Which of 11 point defects in crystals that contain sulfur reaches a maximum gap near the Fermi level of 0.961 eV, within 0.030 eV, is settled by calculation. With PBE+D3 in CP2K 2026.2, the candidates are treated one at a time.

Previous calculations provide the distance to the site's neighbours for all candidates. They are shown in the table that follows.

```
candidate    crystal structure                                                                defect  mean distance to neighbours (Å)
Sb2S3                     R-3m  As-doped, −0.5% biaxial strain in the (0001) plane, cell of 35 atoms                           2.8590
Sb2Te2S                     P1                                            Bi-doped, cell of 30 atoms                           2.8403
CuBS2                    I-42d                                            Ge-doped, cell of 32 atoms                           2.3585
GaInS2                     R3m                                            Zn-doped, cell of 28 atoms                           2.4485
HgS                     P3_221                                            Zn-doped, cell of 24 atoms                           2.3405
Sn2SeS3                   C2/m                                                              8.33% As                           2.7564
Ge2SeS3                      –                                     As-doped, sheet, cell of 36 atoms                           2.7039
Cu3AsS4                 Pmn2_1                                            Cl-doped, cell of 32 atoms                           2.4896
Bi2Sb2Se3S3                 Pm                                                               16.7% P                           2.6992
ZnS                zinc blende                                                                 25% P                           2.3081
K2SnAs2S6                  P-3                                                              5.56% Cl                           2.7678
```

In earlier results for point defects in crystals that contain sulfur, the crystals whose distance to the site's neighbours is larger mostly have a maximum gap near the Fermi level that is smaller. This trend guides the choice.

1. First we calculate Zn-doped GaInS2, which gives 0.657 eV.
2. To bring the value up, we move to a smaller distance to the site's neighbours and take Zn-doped HgS, at 2.3405 Å. The calculation gives 0.976 eV.

Since the result is within the tolerance, the search has found its crystal.